Calculations with PBEsol in VASP are used to find the biaxial strain in the (0001) plane for which AlInAsP (R3m) attains a volume per atom of 25.142 Å³, to within 0.050 Å³. The settings considered here are restricted to 0, +1, +2 and +3 %.

A first calculation at 0 % gives 24.079 Å³.

It is known that stretching a crystal usually gives it more volume. With the current value too low, the calculation was therefore repeated at +2 %, which yielded 24.773 Å³.

From a straight line through the two most recent results, the target is expected at about +3.1 %. The run is made at +3 %, the nearest available setting, and gives 25.124 Å³.

With this value, the target of 25.142 Å³ is met within the tolerance, so the search was ended after three runs.